Which of 8 crystals of space group P-3m1 that contain oxygen has a quasiparticle mass enhancement of 1.414, within 0.003? The quasiparticle mass enhancement is calculated for one candidate at a time, with PBEsol+DMFT in w2dynamics. Structures come from an earlier relaxation with r2SCAN. The calculations assume a paramagnet at 600 K. The maximum lasting d-shell moment of each candidate is known from earlier calculations. The table below lists them.

```
candidate   max. lasting moment of a d shell (μB)
Ti3AsO2                                     0.297
Ba3TiTa2O9                                  0.406
Ti3NO2                                      0.418
Ti3PO2                                      0.389
BaSr2V3O9                                   0.418
Ba3Ti2TaO9                                  0.207
Ba3Nb2SnO9                                  0.399
Ti3SbO2                                     0.309
```

Among crystals of space group P-3m1 that contain oxygen, a larger maximum lasting d-shell moment mostly goes with a larger quasiparticle mass enhancement. This is known from earlier results. The search uses it to pick candidates.

Starting candidate: Ti3PO2, with 1.399. That is too low. Next comes a crystal with a larger maximum lasting d-shell moment: Ba3Nb2SnO9, at 0.399 μB. It gives 1.415. This crystal fits. The search is complete after two runs.